The aim is the biaxial strain in the (0001) plane that brings the volume per atom of HfNbN2 (P-6m2) to 11.48 Å³ within 0.01 Å³. The calculations use PET-OMat-S in UPET. Calculations are available only at 0, +0.5, +1 and +1.5 %.

The first run, at 0 %, gives 11.26 Å³. The value so far is too low. Since stretching a crystal usually gives it more volume, the next run used +1 %, which gave 11.41 Å³. Drawing a straight line through the last two results gives about +1.47 % for the target. At +1.5 %, the nearest setting available, the result is 11.49 Å³. This value falls within the tolerance, and no further runs are needed.

The table below lists every run described above, in chronological order.

| strain (%) | volume per atom (Å³) |
|---|---|
| 0 | 11.26 |
| 1 | 11.41 |
| 1.5 | 11.49 |